Crystals that contain zinc screened for a target formation energy

This entry records the search for a crystal, among 12 crystals that contain zinc, with a formation energy of −1.09 eV/atom, within 0.07 eV/atom. The formation energy is calculated with MACE-MPA-0+D3(BJ) in MACE, one candidate at a time. The following table lists the mean nearest-neighbour distance of the candidates, taken from previous calculations.

```
candidate	mean nearest-neighbour distance (Å)
ZnHgS2 (P6_3mc)	2.388
CaZn3O4 (Amm2)	2.015
Mg3Zn2CdTe6 (P3m1)	2.725
Cs2Zn3N2O (P6/mmm)	2.417
MgZnCdO3 (Cm)	2.013
MgZn3O4 (Cm)	1.979
MgZn2S3 (P3m1)	2.346
ZnSn3O4 (P4mm)	2.161
ZnO (zinc blende)	1.992
Zn2SbI (P3m1)	2.637
Zn3CdO4 (Amm2)	2.000
Zn2CdSe3 (Cmc2_1)	2.491
```

In earlier results for crystals that contain zinc, those with a larger mean nearest-neighbour distance have, for the most part, a higher formation energy. The selection of candidates takes this into account.

1. The search begins with ZnHgS2, for which the calculated formation energy is −0.50 eV/atom.
2. That is too high, so the next candidate has a smaller mean nearest-neighbour distance: ZnSn3O4, at 2.161 Å. It gives −1.38 eV/atom.
3. With the value too low, MgZn2S3 is chosen next for its larger mean nearest-neighbour distance of 2.346 Å. The calculation returns −1.07 eV/atom.

The deviation from the target is within the tolerance, which identifies this crystal as the one sought.